This section follows a search for the biaxial strain in the (0001) plane that brings the strain normal to the plane of TaNb3C2N2 (R-3m) to -2.019 %, with a tolerance of 0.200 %, based on MACE-MPA-0 runs in MACE. Runs are available at -1.6, -0.8, +0.8 and +1.6 % and at no other settings, which means the setting in question can only be one of these.

The first run, at -1.6 %, gives 2.273 %. It is known that a crystal that is stretched in a plane usually gets thinner across it. With the current value too high, this pointed the search toward +0.8 %, and the run there gave -0.988 %. Drawing a straight line through the two most recent points puts the target at roughly +1.56 %, and the run at +1.6 %, the nearest available setting, yields -1.905 %. That is close enough to -2.019 % to fall within the tolerance, and no further runs were needed.

Taken together, the runs described above are summarized below in the order of their execution.

```json
[
  {"strain (%)": -1.6, "normal strain (%)": 2.273},
  {"strain (%)": 0.8, "normal strain (%)": -0.988},
  {"strain (%)": 1.6, "normal strain (%)": -1.905}
]
```